We want a crystal with an effective hole mass of 0.446 mₑ, within 0.020 mₑ, from a list of 10 crystals of space group R3m. Method: r2SCAN+D4, program: unnamed code, one candidate per run.

From earlier calculations we already know the band gap for every candidate. Here they are:

```
candidate	band gap (eV)
In5As2P3	0.6
Al4SbAs2P	0.7
Ga2In5P7	1.0
Mg5SeS4	3.5
Al2Ga3SbAs4	0.5
Al4BiSbAs2	0.4
Bi2TeSeS	1.3
Li4CuAgSb2	0.7
Al3In2As3P2	1.2
Al4GaAsP4	1.7
```

Earlier results for crystals of space group R3m show that those with a larger band gap mostly have a larger effective hole mass, which helps pick the next candidate.

Ga2In5P7 goes first and gives 0.213 mₑ. Below target. Next is Al4GaAsP4, with a larger band gap (1.7 eV). Result: 0.348 mₑ. That falls short. Trying a larger band gap with Mg5SeS4 (3.5 eV) gives 0.751 mₑ. Wrapping up the search here. None of the candidates we haven't tried has a band gap between 1.7 eV and 3.5 eV, which is where the results so far and the guiding rule say the wanted crystal should be. Al4GaAsP4 came closest with 0.348 mₑ.